The question here is which strain along [0001] under uniaxial stress gives ScAlGaInO6 (R3) a maximum zone-centre phonon frequency without LO shift of 689.00 cm⁻¹, within 0.50 cm⁻¹. We calculate the maximum zone-centre phonon frequency without LO shift with LDA, using the unnamed code. Our runs are limited to the settings -1.5, -0.75, 0, +0.75 and +1.5 %.

We begin with a run at -0.75 %, which gives 686.50 cm⁻¹. The value lies below the target. Since a single run does not tell us the direction, we try -1.5 % next and obtain 688.82 cm⁻¹. Since the value is within the tolerance, the search ends.